Finding the biaxial strain in the (0001) plane that gives MgZn5O6 (R3) the wanted density

Which biaxial strain in the (0001) plane gives MgZn5O6 (R3) a density of 4.96 g/cm³, within 0.01 g/cm³? Calculations with MACE-MPA-0 in MACE 0.3.16 settle this. The workflow accepts only -2, -1, 0, +1 and +2 % as settings, so the answer has to come from this list.

At 0 %, the first calculation yields 5.01 g/cm³.

With the value too high, we turn to +2 %, because stretching a crystal usually lowers its density. This run gives 4.91 g/cm³.

The linear estimate from the last two runs points to about +1.0 %, so we run the nearest setting, +1 %, and get 4.96 g/cm³.

That is close enough to the target of 4.96 g/cm³, and the search ends.

The table gives the full list of runs in the order in which they were made.

| strain (%) | density (g/cm³) |
|---|---|
| 0 | 5.01 |
| 2 | 4.91 |
| 1 | 4.96 |